### How the strain along [001] under uniaxial stress sets the minimum direct gap of BaCaCl2F2 (P4mm)

We look for the strain along [001] under uniaxial stress that brings the minimum direct gap of BaCaCl2F2 (P4mm) to 5.31 eV, with a tolerance of 0.01 eV. The calculations use PBE+D3 as implemented in PySCF. The crystal structures had been relaxed beforehand with LDA. The choice is restricted to the settings -1.6, -0.8, 0, +0.8 and +1.6 %, since runs are possible at these values only.

A first calculation at 0 % yields 5.37 eV. This is too high, and a single run does not show which way to go, so a second run follows at +1.6 %. It gives 5.31 eV. That is within the tolerance, so the search stops here.